Searching crystals that contain selenium for a wanted density

Among 13 crystals that contain selenium, which one reaches a density of 4.2 g/cm³, within 0.1 g/cm³? We calculate the density with PBEsol in Quantum ESPRESSO, candidate by candidate. The table gives the known mean atomic mass of each candidate:

```
candidate           mean atomic mass (u)
Ag2HgSnSe4 (I-42m)                106.37
Sn2Sb2Te4Se (Cm)                  118.92
NbWSe4 (Cmmm)                      98.77
SrCaW2Se6 (P4/mmm)                 96.92
Hg3Pb2Se5 (I-4m2)                 141.10
Mg2SiSe4 (spinel)                  56.08
MnAl4HgSe8 (F-43m)                 71.09
Zn4Hg4Se3S5 (Cm)                   91.32
VCu3Se3S (R3m)                     63.82
Pb4SeS3 (Cmmm)                    125.49
BeCdTeSe (P3m1)                    82.00
HgSe (rock salt)                  139.78
In2TeSe (P4/mmm)                  109.05
```

Earlier results for crystals that contain selenium show a trend. Those with a higher mean atomic mass mostly have a higher density. We use this to guide the choice.

The search begins with NbWSe4, which gives 7.6 g/cm³. The result is too high. VCu3Se3S has a lower mean atomic mass, namely 63.82 u. It comes out at 5.2 g/cm³. The last result is too high. So the next candidate has a lower mean atomic mass: Mg2SiSe4, at 56.08 u. It gives 4.2 g/cm³. That crystal meets the target of 4.2 g/cm³. The search ends after three runs.